Which of 11 films with (110) faces comes to a surface energy of 0.791 J/m², give or take 0.060 J/m²? To find out, PBE calculations in VASP are run for one candidate at a time. Values of the mean nearest-neighbour distance from earlier calculations are available for all candidates and are shown below.

| candidate | crystal structure | film | mean nearest-neighbour distance (Å) |
|---|---|---|---|
| SrMg(110) | CsCl type | 11.8 Å | 3.4938 |
| PbS(110) | rock salt | 12.7 Å | 2.7780 |
| Fe2NiNO(110) | I4mm | 5.9 Å | 1.8986 |
| ZrCoSb(110) | half-Heusler | 6.5 Å | 2.5505 |
| LiMg2Ag(110) | Heusler | 7.1 Å | 2.8466 |
| LiSi2N3(110) | Cmc2_1 | 4.6 Å | 1.7312 |
| Fe2CoPd(110) | P4/mmm | 3.9 Å | 2.4040 |
| MgHg2(110) | I4/mmm | 13.8 Å | 2.9766 |
| BaSrCl2F2(110) | Imma | 8.6 Å | 2.6583 |
| NiCu2(110) | C2/m | 7.4 Å | 2.4456 |
| AlAs(110) | zinc blende | 8.0 Å | 2.4565 |

For films with (110) faces, earlier calculations indicate that where the mean nearest-neighbour distance is larger, the surface energy is mostly lower. This trend steers the search.

1. First to be calculated is Fe2CoPd(110), which comes out at 1.919 J/m².
2. Since the result lies above the target, the next candidate should have a larger mean nearest-neighbour distance. The crystal SrMg(110), with 3.4938 Å, gives 0.488 J/m².
3. The value is too low, which points to a smaller mean nearest-neighbour distance. The next choice, MgHg2(110) at 2.9766 Å, yields 0.268 J/m².
4. For MgHg2(110) the result departed from the target against expectation, showing that the mean nearest-neighbour distance is only part of the picture. The search carries on from here. As the result is too low, the search moves to a smaller mean nearest-neighbour distance and takes ZrCoSb(110) (2.5505 Å), which comes out at 1.698 J/m².
5. A linear estimate through the previous two points places the target at a mean nearest-neighbour distance near 2.8208 Å. Of the untried candidates, LiMg2Ag(110) with 2.8466 Å lies closest and comes out at 0.793 J/m².

The value is close enough to the target of 0.791 J/m², so the search ends with this crystal.